Reaching a target mean nearest-neighbour distance in BN (wurtzite) by varying the biaxial strain in the (10-10) plane

The task is to find the biaxial strain in the (10-10) plane that brings the mean nearest-neighbour distance of BN (wurtzite) to 1.5485 Å, within 0.0020 Å. Each run is a PET-OMAD-S calculation in UPET 0.3.1. Runs are available only at -3, -2, -1 and 0 %.

The starting point is 0 %. There the value is 1.5587 Å. So far the value is too high. We know that stretching a crystal usually moves its atoms apart. The search therefore moves to −2 %. The result is 1.5394 Å. A straight line through the last two runs reaches the target at about −1.1 %. The nearest available setting is −1 %. It gives 1.5490 Å. That result is close enough to the target of 1.5485 Å. The search stops here.